At which pressure does the density of Ni3Sn2S2 (R-3m) come to 7.678 g/cm³, within 0.030 g/cm³? I settle this with PBEsol calculations in the unnamed plane-wave code. I can run the calculations only at the following settings: 0, 2.5, 5 and 7.5 GPa.

My first calculation is at 0 GPa, with a result of 7.168 g/cm³.

The result so far is too low. Since pressure raises the density, I move to 5 GPa, which gives 7.538 g/cm³.

From a straight line through the last two results, I expect the target near 6.9 GPa. At 7.5 GPa, the nearest setting I can use, the result is 7.696 g/cm³.

That meets the target of 7.678 g/cm³ within the tolerance, and the search ends after three runs.